## Finding the strain along [001] under uniaxial stress at which Na2CaOF2 (P4/mmm) reaches a target mean nearest-neighbour distance

At what strain along [001] under uniaxial stress does Na2CaOF2 (P4/mmm) reach a mean nearest-neighbour distance of 2.318 Å, within 0.002 Å? Calculations with revPBE+D3(BJ) in CP2K 2026.2 can answer that, as follows. Of all the settings one might want, only -0.5, 0, +0.5 and +1 % can actually be computed.

At 0 % the result is 2.306 Å.

The value so far is too low. Since stretching a crystal usually moves its atoms apart, the next setting to try is +0.5 %, which gives 2.317 Å.

This result is close enough to 2.318 Å, and the search ends after two runs.